At what biaxial strain in the (100) plane does InAlSb2 (Cm) reach an in-plane stress of -1.07 GPa, within 0.09 GPa? Calculations with PET-OMat-S in UPET 0.3.1 can answer that, as follows. Runs can be set up at -1, -0.5, +0.5 and +1 %, but not at any setting other than these.

The first calculation is at +1 % and yields 0.85 GPa.
So far the result is too high, and because more stretching needs more tensile stress, the search moves to +0.5 %. That run gives 0.48 GPa.
The linear estimate from the last two runs is about -1.59 %. The nearest setting I can use is -1 %, and it gives -1.04 GPa.
This result is close enough to -1.07 GPa, and the search ends after three runs.